A screen of crystals of 5 elements for a chosen formation energy

We search 9 crystals of 5 elements for one with a formation energy of -1.382 eV/atom to within 0.030 eV/atom. Candidates are calculated one after another using PBE+D3(BJ) in GPAW 26.7.0. The table below lists the known mean atomic mass of every candidate.

\begin{tabular}{lrr}
\hline
candidate & structure & mean atomic mass (u) \\
\hline
TaNbW2SeS7 & Pm & 78.7 \\
ZrHfTaNbS8 & Pm & 66.7 \\
NbW3Te4Se3S & Pm & 118.6 \\
Ga6In6TeSe9S2 & P31m & 83.7 \\
In2SbAsTe5Se & Pm & 114.3 \\
Zr2CdHgP3Cl3 & Cm & 69.5 \\
TaReMo2Te4S4 & Pm & 99.8 \\
InBi2SbTe4S2 & Pm & 122.9 \\
ZrHfSn2Se4S4 & C2/m & 79.3 \\
\hline
\end{tabular}

Earlier results for crystals of 5 elements show a tendency for the formation energy to be higher when the mean atomic mass is higher. This is used to guide the selection.

We start with Zr2CdHgP3Cl3, which gives -0.733 eV/atom. Since the result is too high, the next candidate should have a lower mean atomic mass. We choose ZrHfTaNbS8, with 66.7 u, and obtain -1.396 eV/atom. No further crystals need to be examined, since this one meets the target within the tolerance.